We seek the share of Se replaced by S for which the calculated band gap of ThSeO (P4/nmm) equals 1.724 eV within 0.020 eV. All runs use HSE03 in the unnamed plane-wave code. Structural relaxation preceded the calculations and was done with r2SCAN. The setting can take only the values 0, 25, 50, 75 and 100 %, and each run uses one of these.

The search starts at 25 %. The result there is 1.530 eV. The result falls short of the target, but from one run alone the direction of change is unknown. A second run at 0 % gives 1.431 eV. The last two results, joined by a straight line, meet the target at about 74 %. At 75 %, the available setting closest to this, the result is 1.733 eV. The target is reached within the tolerance after three runs, and the search ends here.